Which of 11 crystals that contain manganese has a transverse speed of sound of 2.97 km/s? A deviation of up to 0.05 km/s is accepted. The transverse speed of sound is computed with SevenNet-0 in SevenNet, for one crystal after another.

Earlier calculations give the mean nearest-neighbour distance for every candidate. They are listed below.

| candidate | structure | mean nearest-neighbour distance (Å) |
|---|---|---|
| Mn2PdPt | Pmmm | 2.7068 |
| Nb2Mn3Mo | R-3m | 2.6213 |
| MnCdS2 | I-42d | 2.4654 |
| MnAl3 | Cu3Au type | 2.7139 |
| Ti2MnCdO6 | R3 | 1.9508 |
| EuScMn4P4 | P2/m | 2.3691 |
| MnCr4FeS8 | F-43m | 2.3517 |
| TiMnO3 | R-3 | 1.9405 |
| MnCoNiPd | Pmm2 | 2.4821 |
| MnZn | CsCl type | 2.6067 |
| VMnAlCo | F-43m | 2.5092 |

The choice of candidates is guided by earlier results for crystals that contain manganese. In these, the transverse speed of sound is mostly lower when the mean nearest-neighbour distance is larger. The search starts with MnCr4FeS8. The result is 2.50 km/s. Since the value is too low, the next crystal needs a smaller mean nearest-neighbour distance. Ti2MnCdO6 has a mean nearest-neighbour distance of 1.9508 Å. Its calculated value is 3.00 km/s. Its result matches the target of 2.97 km/s within the tolerance. This crystal is the one sought.